The task is to find, among 15 crystals that contain arsenic, a crystal whose estimated Vickers hardness is 7.01 GPa. A deviation of 0.50 GPa is allowed. The calculations use PBE in CP2K 2026.2, one crystal after another. The table lists the bulk modulus for each candidate. These values come from earlier calculations.

| candidate | bulk modulus (GPa) |
|---|---|
| GaIn2Sb2As (Imm2) | 42 |
| Ga3In2As2P3 (Cm) | 62 |
| Al3AsP2 (P3m1) | 76 |
| Al6SbAs3P2 (P31m) | 68 |
| InAs (zinc blende) | 49 |
| AlIn2AsP2 (P3m1) | 61 |
| B2SbAs (P-4m2) | 109 |
| In4SbAs2P (I-42m) | 47 |
| In2BAs3 (P3m1) | 58 |
| Ga4SbAs2P (I-42m) | 58 |
| In4Sb2AsP (P3m1) | 43 |
| Al2AsP (R3m) | 74 |
| BAs (zinc blende) | 128 |
| B3AsPN (P3m1) | 169 |
| Al3SbAs2 (P3m1) | 59 |

To choose, we look at earlier results for crystals that contain arsenic. There, a higher estimated Vickers hardness mostly goes with a higher bulk modulus. Start with B2SbAs. Its estimated Vickers hardness is 15.12 GPa. We are too high. A crystal with a lower bulk modulus should help. In4SbAs2P has 47 GPa and gives 3.71 GPa. The value falls short of the target. Next is Al2AsP, with a higher bulk modulus, namely 74 GPa. The calculation gives 6.71 GPa. This is the crystal sought. We found it after three runs.